Finding the biaxial strain in the (001) plane at which AlGaInP3 (Imm2) reaches a target electronic permittivity

For AlGaInP3 (Imm2), which biaxial strain in the (001) plane brings the electronic permittivity to 9.90? We accept a result within 0.01. Calculations are done with PBE, using VASP. Only -2, -1, 0 and +1 % can be used as settings.

At 0 %, the first run gives 10.00. The value is too high. We do not yet know the direction, so we try +1 %. This gives 10.09. The linear estimate from the last two runs is about -1.1 %. We take -1 %, the closest available setting. The result is 9.94. A straight line through the last two runs reaches the target at about -1.5 %. The nearest available setting is -2 %. It gives 9.90. That is close enough to 9.90. We stop here.